Which of 8 crystals that contain scandium has a shear modulus of 121 GPa, to within 4 GPa? The shear modulus is calculated for one candidate at a time, with PET-OMAD-S in UPET.

Earlier calculations have already provided the mean nearest-neighbour distance for all the candidates, which are listed here.

```
candidate	mean nearest-neighbour distance (Å)
Sc2Al2GaN5 (R3m)	1.94
YSc2AlN4 (Pmmm)	2.17
ScBN2 (P4/mmm)	2.09
ScInAu2 (Heusler)	2.89
ScRh3 (Cu3Au type)	2.74
LiScTe4 (P2_1/c)	2.82
Sc5GaP6 (P4/mmm)	2.61
Sc2AgRh (P4/mmm)	2.84
```

For crystals that contain scandium, previous calculations suggest that as the mean nearest-neighbour distance rises, the shear modulus tends to fall. We choose the next candidate on that basis.

We start with ScBN2. Its shear modulus is calculated to be 167 GPa. To bring the value down, we pick a crystal with a larger mean nearest-neighbour distance: Sc5GaP6, at 2.61 Å. This gives 47 GPa. This is too low, so the next candidate should have a smaller mean nearest-neighbour distance: YSc2AlN4, with 2.17 Å. It gives 135 GPa. Over three runs, no crystal matched. Taking the results and the search rule together, the mean nearest-neighbour distance of the crystal sought ought to lie between 2.17 Å and 2.61 Å. No candidate left untried has a value in that range, so the search ends here. The best result was 135 GPa, for YSc2AlN4.